## Finding the biaxial strain in the (001) plane that sets the band gap of BPO4 (I-4)

We look for the biaxial strain in the (001) plane at which BPO4 (I-4) has a band gap of 8.221 eV. A deviation of up to 0.008 eV is accepted. Each run is an r2SCAN calculation with VASP. Runs are only possible at 0, +0.75, +1.5 and +2.25 %.

We start at 0 %. The result is 8.276 eV. Run one sat at the edge of the available settings. The value it gave was too high. So the search can only move one way from here. Next up is +0.75 %, which gives 8.244 eV.

From a linear estimate, the target lies at about +1.29 %. We pick +1.5 %, the nearest available setting, and get 8.204 eV. The search ends without a match. The target, 8.221 eV, falls between the results for the neighbouring settings +0.75 % and +1.5 %. Both miss it by more than the tolerance. +1.5 % comes closest, at 8.204 eV. Interpolating linearly gives about +1.18 %.